For Al2BN3 (P3m1), we look for the pressure that gives a minimum direct gap of 4.771 eV within 0.020 eV. Each run is a calculation with PBE in VASP 6.6.1. The geometries entering these calculations come from an earlier relaxation with r2SCAN. The setup permits calculations at 0, 2, 4, 6 and 8 GPa, and no other values can be chosen.

We begin at 2 GPa and obtain 4.621 eV. Too low so far. To find out which way the value moves, we try 4 GPa and obtain 4.699 eV.

The last two runs suggest, by a linear estimate, a setting of about 5.8 GPa. The closest one available is 6 GPa, and it yields 4.774 eV. The target of 4.771 eV is reached at 6 GPa, with 4.774 eV, after three runs in total.

The table below lists all runs described above, in the order in which they were carried out.

```json
[
  {"pressure (GPa)": 2, "minimum direct gap (eV)": 4.621},
  {"pressure (GPa)": 4, "minimum direct gap (eV)": 4.699},
  {"pressure (GPa)": 6, "minimum direct gap (eV)": 4.774}
]
```